### The mean nearest-neighbour distance of MgTe (wurtzite) as a function of biaxial strain in the (0001) plane: work so far

At which biaxial strain in the (0001) plane does MgTe (wurtzite) reach a mean nearest-neighbour distance of 2.7337 Å, within 0.0020 Å? We settle this with LDA calculations done in SIESTA. The calculations can be done at -3.6, -2.4, -1.2 and 0 % and at no other settings.

Our first calculation was done at 0 %. It gives 2.7742 Å. Our current value was too high. Physics helps here: stretching a crystal usually moves its atoms apart. That fixes the side of the next setting, -1.2 %, and the run there gave 2.7599 Å.

Taking a straight line through the last two runs, we expect the target near -3.4 %. The run at -3.6 %, the nearest setting available, gives 2.7344 Å. The value is within the tolerance, and we stopped the search at this point, after three runs in total.